We have 12 crystals that contain arsenic and want one whose band gap is 1.4 eV, plus or minus 0.1 eV. One candidate at a time, we calculate it with HSE06 in VASP 6.6.1. Just so it's clear, the relaxation of the structures was done earlier, with r2SCAN.

Here's the mean atomic mass of each candidate, known before we start.

```
candidate	mean atomic mass (u)
In4Sb2AsP (P3m1)	101
Ga6Sb3As2P (Cm)	80
Li7TaAs4 (C2/c)	44
PtAs2 (Pa-3)	115
Al5GaAs3N3 (P3m1)	39
Zn3Ga3Sb2AsS3 (Cm)	68
Mg3As2 (Pn-3m)	45
Zn2SnPbSb2As2 (Fmm2)	106
Al2In4B2SbAs7 (Amm2)	74
AlGa2As3 (I-4m2)	65
ZnInAsTe (R3m)	96
Al2GaAsP2 (Imm2)	43
```

Earlier results for crystals that contain arsenic show that those with a higher mean atomic mass mostly have a smaller band gap. That gives us a way to choose the next candidate. Let's begin with In4Sb2AsP. Its band gap is 0.0 eV. The value is below the target, so we move to Mg3As2, with its lower mean atomic mass of 45 u. It gives 1.4 eV. That is within the tolerance, so this crystal is the one we were looking for, found after two runs.